The task was to find the biaxial strain in the (0001) plane at which the in-plane stress of KSrCO3F (P-6m2) reached −1.7 GPa, within 0.3 GPa. This was determined with PBE calculations in VASP. Runs were restricted to -2, -1, +1 and +2 %.

At +1 %, the initial run yielded 1.0 GPa. It was known that more stretching needs more tensile stress. As the current value was too high, the search moved to −1 %, which gave −1.1 GPa. A straight-line estimate through the last two results gave roughly −1.6 %. Rounded to the nearest available setting, −2 %, this yielded −2.4 GPa. Although −1.7 GPa fell between the results for −2 % and −1 %, neither was within the tolerance, and these two settings were adjacent. The closest run was −1 %, which gave −1.1 GPa. By linear interpolation, the target corresponded to about −1.5 %.